# A target density of states near the Fermi level among crystals of space group Fmm2

Which of 10 crystals of space group Fmm2 has a density of states near the Fermi level of 0.696 states/eV per atom, within 0.020 states/eV per atom? To find out, we run PBE calculations in FLEUR MaX-R8.1, one candidate per run. Before any of these calculations, the crystal structures had been relaxed with PBEsol, which is another method. Here is the mean atomic mass of each candidate, which is already known:

| candidate | mean atomic mass (u) |
|---|---|
| MnCoNi2B2 | 42.1 |
| Ta2W2Mo | 165.1 |
| FeCo2NiB2 | 42.3 |
| Fe3NiB2 | 41.3 |
| Co5Cu3 | 60.7 |
| Ag2AuSn3 | 128.1 |
| NbWMo | 124.2 |
| CoNi2PtB2 | 65.5 |
| Fe3PtB2 | 64.0 |
| FeCoNi2B2 | 42.3 |

Here is what guides the choice: among crystals of space group Fmm2, a higher mean atomic mass mostly goes with a lower density of states near the Fermi level, going by earlier results.

Our first calculation is for Fe3PtB2, which comes to 0.570 states/eV per atom. The result lies below the target. The next candidate therefore has a lower mean atomic mass, namely Fe3NiB2 at 41.3 u, and gives 0.702 states/eV per atom. So this is the crystal we were looking for.